For BN (zinc blende), the minimum direct gap depends on the strain along [001] under uniaxial stress. The aim is to find the setting that gives 8.52 eV within a tolerance of 0.02 eV, and PBE calculations in FLEUR are used for this. The crystal structures had been relaxed with PBEsol before these calculations were made. Calculations can be carried out at the following settings only: 0, +1.2, +2.4 and +3.6 %.

The search is begun at 0 %, where 8.86 eV is found.

A result that is too high was obtained at the extreme setting used first. Hence only the settings on the remaining side need be considered. With +1.2 %, the value 8.74 eV is found.

Drawing a straight line through the two most recent results places the target at about +3.4 %. The calculation is carried out at +3.6 %, the setting closest to this, giving 8.51 eV.

The target of 8.52 eV is thus met within the tolerance, and the search is complete after three runs.

In the table that follows, the runs are reproduced in the sequence in which they were carried out.

```
strain (%),minimum direct gap (eV)
0,8.86
1.2,8.74
3.6,8.51
```